### Screening crystals of space group Pm for a target transverse speed of sound

To find which of 12 crystals of space group Pm has a transverse speed of sound of 4.30 km/s within 0.09 km/s, I calculated the transverse speed of sound for one candidate at a time with PET-MAD-S 1.6 in UPET.

For each candidate the mean atomic mass is already available:

| candidate | mean atomic mass (u) |
|---|---|
| In4BiSbP2 | 106 |
| In3B5As8 | 62 |
| W2Mo2Si5Ge3 | 76 |
| Cd3Sn2PbS6 | 81 |
| SiGe18Pb | 77 |
| ScAlGa2N4 | 33 |
| Al5InAs5P | 55 |
| GaIn3SbP3 | 79 |
| Al2GaInN4 | 37 |
| GaInAsN | 68 |
| Ca12As3PN4 | 40 |
| Si8Ge6Sn3Pb3 | 82 |

Looking at earlier results for crystals of space group Pm, the ones with a higher mean atomic mass mostly show a lower transverse speed of sound, so the mean atomic mass serves as a guide in the choice. I started with Cd3Sn2PbS6, which gives 2.01 km/s. The result is below the target, so I moved to a crystal with a lower mean atomic mass, namely ScAlGa2N4 (33 u). That gives 4.26 km/s. So this crystal is the one, found after two runs.